**Locating the share of Se replaced by S at which K2Se (antifluorite) reaches a target density**

K2Se (antifluorite): the share of Se replaced by S is sought at which the density equals 1.81 g/cm³ within 0.02 g/cm³. Runs use r2SCAN in VASP. The available settings are limited to 0, 25, 50, 75 and 100 %.

Starting at 75 %, the calculation gives 1.94 g/cm³.
Too high. With one run the direction is unknown, so a second run is made at 100 %: 1.80 g/cm³.
The target is 1.81 g/cm³, and this result is within tolerance. The search ends after two runs.
By interpolation, the value 1.81 g/cm³ is reached at about 98.2 %.